Selecting from crystals of space group P2 on the basis of density

The aim is to identify, from 11 crystals of space group P2, a crystal whose density equals 5.8 g/cm³ with a tolerance of 0.1 g/cm³. Candidates are calculated one after another with LAK in VASP 6.6.1. Each candidate is listed below together with its mean atomic mass, which is known beforehand.

| candidate | mean atomic mass (u) |
|---|---|
| NbIn2SbO8 | 48 |
| Ti4TaSiGe6 | 70 |
| TaNbIn2O8 | 53 |
| NbVIn2O8 | 42 |
| HfTiWSi6 | 64 |
| ZrTiWSi6 | 55 |
| GeSn3O8 | 46 |
| SnSiO4 | 35 |
| Ti3GeO8 | 29 |
| Si3GeO8 | 24 |
| WMoSi4 | 65 |

The choice of candidates is guided by the observation, from earlier results for crystals of space group P2, that a higher mean atomic mass tends to coincide with a higher density.

The search starts with Si3GeO8, yielding 4.9 g/cm³. The result is below the target, so SnSiO4, with a higher mean atomic mass of 35 u, is calculated next and gives 4.1 g/cm³. For SnSiO4, the value departed from the target rather than approaching it, which shows that the mean atomic mass is not the sole factor. Further candidates are considered. Since the result lies below the target, the next candidate should have a higher mean atomic mass. The choice is ZrTiWSi6 (55 u), giving 6.2 g/cm³. A linear estimate from the last two results suggests that the target corresponds to a mean atomic mass near 51 u. The nearest remaining candidate is TaNbIn2O8, with 53 u, which yields 7.0 g/cm³. The result for TaNbIn2O8 moved away from the target, contrary to the rule of thumb, indicating that the mean atomic mass alone does not determine the outcome. The search therefore continues. Since the result lies above the target, the next candidate should have a lower mean atomic mass. The choice is NbVIn2O8 (42 u), giving 5.8 g/cm³. NbVIn2O8 meets the target with 5.8 g/cm³, after five runs.